### Screening crystals with the rock-salt structure for a set longitudinal speed of sound

Among 12 crystals with the rock-salt structure, we are looking for one whose longitudinal speed of sound is 6.5 km/s, to within 0.2 km/s. Each candidate is calculated in turn with r2SCAN+rVV10 in VASP.

The table below gives the mean nearest-neighbour distance for each candidate, taken from earlier calculations.

| candidate | mean nearest-neighbour distance (Å) |
|---|---|
| ZrC | 2.35 |
| CsH | 3.15 |
| HfN | 2.25 |
| EuTe | 3.25 |
| GeSe | 2.80 |
| YSb | 3.10 |
| TiC | 2.16 |
| PbSe | 3.07 |
| NbC | 2.25 |
| SnSe | 2.99 |
| NaF | 2.28 |
| SnS | 2.89 |

Earlier results for crystals with the rock-salt structure show that those with a larger mean nearest-neighbour distance mostly have a lower longitudinal speed of sound. We use this to guide the choice among the candidates.

Starting with EuTe, we find a longitudinal speed of sound of 3.3 km/s.

The result is below the target. We therefore move to a smaller mean nearest-neighbour distance and try GeSe (2.80 Å), which gives 4.8 km/s.

Joining the last two results with a straight line points to a mean nearest-neighbour distance of about 2.29 Å. Among the remaining crystals, NaF is closest with 2.28 Å. It yields 6.5 km/s.

This is the crystal that meets the target, found after three runs.